# Tuning the share of Se replaced by S to reach a chosen band gap for PtSeO (P3m1)

For PtSeO (P3m1), the question was which share of Se replaced by S would bring the band gap to 0.254 eV, within 0.030 eV. Runs with LDA in GPAW were made to settle it. Before these calculations, the crystal structures had been relaxed with rVV10. The available settings were 0, 50, 75 and 100 %, and no calculations were made between or beyond them.

At 100 %, the first calculation gave 0.522 eV. With the first run at the end of the available range and its result too high, every remaining candidate lay on one side. We took 75 % next and obtained 0.397 eV. Drawing a straight line through the last two results, we estimated the target at about 46 %. We ran at 50 %, the nearest available setting, and obtained 0.237 eV. With the result inside the tolerance around the target of 0.254 eV, the search finished after three runs.